Search over biaxial strain in the (0001) plane for the wanted density of ScAuO2 (P6_3/mmc)

For ScAuO2 (P6_3/mmc), we are looking for the biaxial strain in the (0001) plane that gives a density of 7.906 g/cm³ within 0.010 g/cm³. Each run is a PET-OMat-S calculation in UPET 0.3.1. For now, the set of settings we can run is limited to -1, -0.5, 0, +0.5 and +1 %.

The first run, at 0 %, gives 8.011 g/cm³. So far the result is too high. Since stretching a crystal usually lowers its density, we moved to +0.5 % next, and that gave 7.956 g/cm³. Following a straight line through the last two runs, the target should be near +0.95 %. At +1 %, the nearest setting available, we get 7.902 g/cm³. This meets the target of 7.906 g/cm³ within the tolerance, and the search is finished.